The question is at which biaxial strain in its plane the electron affinity of BiSbTe3 (single layer) reaches 4.61 eV, within 0.05 eV, and PBEsol calculations in VASP are used to find it. We can run the calculation at -3, -1.5, 0, +1.5 and +3 % and at no other setting.

At +3 %, the first result is 4.84 eV.

The first run used the setting at the very end of the range, and its result was too high, so the search continued with the settings on the only side left, beginning with +1.5 %. It gave 4.63 eV.

This is close enough to the target of 4.61 eV, and the search ends after two runs.